### The biaxial strain in the (001) plane at which Ga6P5N (C222) reaches a given band gap

To find the biaxial strain in the (001) plane at which Ga6P5N (C222) has a band gap of 1.520 eV (within 0.010 eV), calculations were run with HSE06@PBE using GPAW 26.7.0. The geometries were not relaxed with the method used for the values here, but with PBE. Within this data set, results can only be looked up at -1.2, 0, +1.2 and +2.4 %.

Starting at +2.4 %, the calculation gives 1.272 eV. The search started at one end of the available settings. That first value is too low, so the remaining candidates all lie on one side, and 0 % comes next. Its result is 1.501 eV. The result came closer to the target but did not reach it, so the search continues to -1.2 %. There the result is 1.526 eV. This meets the target of 1.520 eV within the tolerance. The search took three runs in total.